At what biaxial strain in the (0001) plane does the volume per atom of SiC3 (R3m) come to 8.17 Å³, within 0.01 Å³? The runs below, done with SevenNet-0 in SevenNet, answer this. Keep in mind that we can run it at -0.75, 0, +0.75 and +1.5 %, and at no other setting.

Starting at 0 %, the result was 8.07 Å³. The value so far is too low. Since stretching a crystal usually gives it more volume, the next setting belongs on the side that corrects this, so I tried +1.5 %, which gives 8.27 Å³. A linear estimate from the last two runs gives about +0.75 %. The next run was therefore at +0.75 %, the nearest available setting, with a result of 8.17 Å³. This result is close enough to 8.17 Å³, so no further runs are needed. The search took three runs in total.